### Searching among crystals that contain magnesium for a prescribed maximum zone-centre phonon frequency without LO shift

Among 14 crystals that contain magnesium, a crystal with a maximum zone-centre phonon frequency without LO shift of 461.80 cm⁻¹ within 10.00 cm⁻¹ is sought. The candidates are calculated one after another with MACE-MPA-0 in MACE. The following table lists the candidates together with their bulk modulus, taken from earlier calculations.

| candidate | bulk modulus (GPa) |
|---|---|
| Mg2Co3Ni3C2 (P4mm) | 159.62 |
| MgHfFe2Pt2 (Imm2) | 173.73 |
| MgAg6P4 (P-6m2) | 78.59 |
| MgInAgSe3 (Cm) | 41.60 |
| Mg2Pb2Te3Se (Pmmm) | 43.30 |
| MgGa2N2 (R-3m) | 84.62 |
| Mg7Mn (Fm-3m) | 43.38 |
| Mg2AlCuS4 (I-42m) | 62.76 |
| La4MgP4O (P-43m) | 68.02 |
| Mg2AlAgS4 (I-42m) | 58.35 |
| Mg6CdO7 (R-3m) | 146.42 |
| Mg3Si2GeP6 (P31m) | 52.85 |
| SrMgS2 (P4/mmm) | 56.29 |
| MgZn2CdS4 (Cm) | 60.96 |

In earlier results for crystals that contain magnesium, crystals with a higher bulk modulus were mostly found to have a higher maximum zone-centre phonon frequency without LO shift, and this was taken into account in choosing the next candidate. For SrMgS2, the first crystal calculated, the maximum zone-centre phonon frequency without LO shift comes out as 277.83 cm⁻¹. To raise the result, a crystal with a higher bulk modulus is selected: Mg6CdO7 (146.42 GPa). Its calculation yields 593.07 cm⁻¹. This result is too high, so a crystal with a lower bulk modulus is taken next: MgAg6P4, with a bulk modulus of 78.59 GPa. It gives 227.03 cm⁻¹. The value is too low, and MgGa2N2, having a higher bulk modulus of 84.62 GPa, is therefore examined. It gives 467.46 cm⁻¹. This crystal is therefore the one that was sought, and the search was concluded after four runs.